Screening crystals of space group P31m for a target mean nearest-neighbour distance

This search looks among 17 crystals of space group P31m for one whose mean nearest-neighbour distance is 1.9107 Å within 0.0300 Å, calculating candidates one by one with LDA in VASP.

For each candidate, the mean atomic mass is already available, as shown in the following table.

```
candidate,mean atomic mass (u)
MgZn3Pb2Se6,92.39
Ga6AsP2N3,49.77
Al5InSb6,81.69
B6AsP2N3,20.31
Zn6Te3Se2S,80.42
In5BN6,55.75
Al2GaIn3N6,46.02
Mg2Zn3CdSe6,69.25
SiGe6Sn5,88.12
Ta3Pb3SeS5,116.98
AlB5N6,13.76
Cd2Hg3PbSe3S3,113.91
Sc3Al3Ga5BN12,30.97
Al3In3SbAs2P3,65.83
Zn6P3Br2Cl,56.70
HfWN,125.45
Sc3Al3In5BN12,40.37
```

The choice of candidates was guided by earlier results for crystals of space group P31m, in which a higher mean atomic mass mostly came with a larger mean nearest-neighbour distance. Starting with Al5InSb6, the calculated mean nearest-neighbour distance is 2.6613 Å. This is too high, so a crystal with a lower mean atomic mass comes next: AlB5N6, whose mean atomic mass is 13.76 u. It gives 1.5783 Å. A straight line through the last two results puts the target at a mean atomic mass of about 34.61 u. Of the remaining candidates, Sc3Al3Ga5BN12 comes closest (30.97 u), and it gives 1.8596 Å. Following a linear estimate of about 34.10 u for the mean atomic mass, we choose Sc3Al3In5BN12, the closest remaining candidate at 40.37 u, and obtain 1.9122 Å. Since this result lies within the tolerance, the crystal is the one sought, and no further candidates were needed.